This section looks for one among 9 crystals of space group P4mm with a Young's modulus of 163.88 GPa, within 10.00 GPa. Candidates are calculated one at a time with PET-OMAD-S in UPET.

The following table collects known values. It lists the volume per atom of each candidate, as found in earlier calculations.

```
candidate   volume per atom (Å³)
WSeO6                     13.012
Li2Cu2TeSe                17.023
Nb2V2CN3                   9.717
ReMoO6                    13.392
Hf2Zn3Rh3                 15.312
W3MoSi5Ge3                13.925
Cu2Ag2TeSe                18.135
InAuSn2                   23.265
Mg2ZnGeS4                 17.419
```

The choice is guided by earlier results. For crystals of space group P4mm, those with a larger volume per atom mostly show a lower Young's modulus.

The first candidate is Nb2V2CN3. Its Young's modulus comes out as 334.33 GPa.

This lies above the target. A crystal with a larger volume per atom is tried next: Hf2Zn3Rh3, at 15.312 Å³. The result is 165.60 GPa.

This is the crystal that was looked for. The search ends here.